**Screening crystals that contain magnesium by band gap**

The task is to pick from 14 crystals that contain magnesium the one whose band gap is 0.55 eV, to within 0.08 eV. Each candidate in turn is calculated with PBE, using SIESTA. Each candidate's mean nearest-neighbour distance, taken from earlier calculations:

```
candidate            mean nearest-neighbour distance (Å)
Mg2HgTe2Se (I-4m2)                                 2.745
Ca2MgGe2Pb (P-4m2)                                 3.017
Mg5ZnO6 (P2/m)                                     2.135
Mg2ZnAg3 (R-3m)                                    2.779
Mg4Te2SeS (R3m)                                    2.630
MgHgTe2 (P3m1)                                     2.850
Ca4MgGe4Pb3 (P-43m)                                3.050
MgSn2O3 (Cmc2_1)                                   2.113
Mg3ZnCd2Se3S3 (Cm)                                 2.504
Mg2Cd2Te3Se (Fmm2)                                 2.727
SrMgCuSb2 (P3m1)                                   2.885
SrMgCuBi2 (P3m1)                                   2.956
MgCdS2 (R3m)                                       2.506
Mg5Zn3TeSeS6 (Cm)                                  2.451
```

Earlier results on crystals that contain magnesium show mean nearest-neighbour distance and band gap moving in opposite directions in most cases. So a larger mean nearest-neighbour distance points to a smaller band gap. SrMgCuSb2 is tried first. Its band gap is 0.00 eV. The value is too low. Next comes Mg2Cd2Te3Se, whose mean nearest-neighbour distance is smaller, at 2.727 Å. It gives 1.39 eV. A linear estimate from the last two points gives a mean nearest-neighbour distance of about 2.822 Å. Of those left, MgHgTe2 comes nearest, with 2.850 Å. It gives 0.52 eV. This is the crystal we looked for.